The question addressed was at what strain along [110] under uniaxial stress the mean nearest-neighbour distance of Ba2ZrHfO6 (P4/mmm) would be 2.273 Å, with a tolerance of 0.001 Å. It was answered by a series of SevenNet-0 calculations in SevenNet 0.13.0. The calculations were restricted to -1.5, -1, -0.5 and 0 %, and no other settings were available.

The initial setting was 0 %, for which 2.279 Å was obtained. The current value was too high, and because stretching a crystal usually moves its atoms apart, the search turned to the side this implied. At −1 % the result was 2.273 Å. The value was within the tolerance, so the search concluded after two runs.